**Finding the thickness of a hydrogen-capped film with (111) faces that gives Si (diamond) a specified electron affinity**

At which thickness of a hydrogen-capped film with (111) faces does the electron affinity of Si (diamond) come to 3.696 eV, within 0.009 eV? Calculations with PBE, carried out in GPAW, are used to answer this. The settings for which runs can be made are limited to 9.5, 12.6, 15.8 and 18.9 Å. Values between or beyond these cannot be calculated.

Starting at 18.9 Å, the calculation gives 3.869 eV.

The first run, at the extreme setting, gave a value that was too high, which leaves only one direction open. The run at 12.6 Å comes next and yields 3.776 eV.

The last step was in the right direction but not large enough, and the next run, at 9.5 Å, gives 3.692 eV.

The target is thus met within the tolerance, and the search concludes after three runs.